At which pressure does the lattice parameter c of Al3Ga3Bi2Sb3As (Cm) reach 7.3523 Å, within 0.0100 Å? This is answered by calculations with PBE in GPAW. The possible settings for a run are limited to 0, 1.5, 3, 4.5 and 6 GPa, so the answer has to be found among these values.

We begin at 3 GPa, which yields 7.4454 Å. The value so far is too high. Since pressure usually shortens the lattice parameters, the next run moves to 4.5 GPa, which gives 7.3861 Å. A straight line through the last two runs reaches the target at about 5.4 GPa. The nearest available setting is 6 GPa, which gives 7.3326 Å. No available setting meets the target. The neighbouring settings 4.5 GPa and 6 GPa give results on either side of 7.3523 Å, yet both fall outside the tolerance. Of the two, 6 GPa comes closest at 7.3326 Å, and linear interpolation places the target at about 5.4 GPa.